Goal: among 15 crystals of space group F-43m, one with a formation energy of -0.417 eV/atom, within 0.100 eV/atom. The formation energy is calculated per candidate with SevenNet-0 in SevenNet 0.13.0.

The following table gives the known mean atomic mass for each candidate.

| candidate | mean atomic mass (u) |
|---|---|
| LiLaTiNbO6 | 38.3 |
| BaSrHfNbO6 | 59.2 |
| BaSrDySbO6 | 60.5 |
| Zr6SnPbO8F12 | 43.9 |
| MgSc4ZnO8 | 28.4 |
| NaLaHfTiO6 | 48.4 |
| NaLaTiNbO6 | 39.9 |
| HfNi5 | 78.7 |
| InAgIr4O8 | 80.0 |
| Lu4CdPd | 153.1 |
| ZnIn4HgO8 | 60.9 |
| KLaTiNbO6 | 41.5 |
| ZrNbFe4 | 67.9 |
| InCu4Pd | 79.2 |
| SiGeO4 | 27.5 |

Among crystals of space group F-43m, a higher mean atomic mass has mostly gone with a higher formation energy in earlier results. The search uses this to choose candidates.

1. First we calculate LiLaTiNbO6: the formation energy is -2.814 eV/atom.
2. We need a higher value and therefore a higher mean atomic mass. The next candidate, InAgIr4O8 (80.0 u), yields -0.559 eV/atom.
3. Since the value is below the target, the next choice is Lu4CdPd, whose mean atomic mass is higher at 153.1 u. The result is -0.482 eV/atom.

The search ends with this crystal, which meets the target after three runs.